**Search among films that contain silicon for a given ionisation energy**

Using LDA in GPAW, candidates from 13 films that contain silicon are calculated in turn to find an ionisation energy of 3.5 eV, within 0.1 eV. The crystal structures had been relaxed with r2SCAN before these calculations.

From earlier calculations, band gap for each candidate is as follows.

| candidate | crystal structure | film | band gap (eV) |
|---|---|---|---|
| SiO2(001) | rutile | 12.1 Å | 2.60 |
| SiGe(110) | zinc blende | 21.8 Å, H-capped | 0.76 |
| Si3Ge(010) | Pmc2_1 | 20.1 Å, H-capped | 0.47 |
| SiGeO4(001) | P-42_1m | 16.7 Å | 1.01 |
| SiC(10-10) | wurtzite | 8.0 Å, H-capped | 2.85 |
| SnSiO4(010) | Cmmm | 12.9 Å | 1.48 |
| CdSiTeC(11-20) | R3m | 7.8 Å | 0.67 |
| Si3N4(0001) | P6_3/m | 5.9 Å | 2.33 |
| Si5Sn(010) | Imm2 | 17.8 Å, H-capped | 0.45 |
| Si2Ge(11-20) | P3m1 | 7.8 Å, H-capped | 1.23 |
| Mg2Si(111) | antifluorite | 14.6 Å | 0.39 |
| Si2Sn(100) | I-4m2 | 4.1 Å, H-capped | 1.28 |
| Si3Ge4C(11-20) | P3m1 | 3.7 Å | 0.72 |

Guide for the choice: in earlier results for films that contain silicon, band gap and ionisation energy mostly rise together, a larger band gap with a higher ionisation energy.

Starting with Si5Sn(010): 4.4 eV. That is too high, so the next candidate should have a smaller band gap: Mg2Si(111), with 0.39 eV, which gives 3.5 eV. That matches the target of 3.5 eV within the tolerance. Search done after two runs.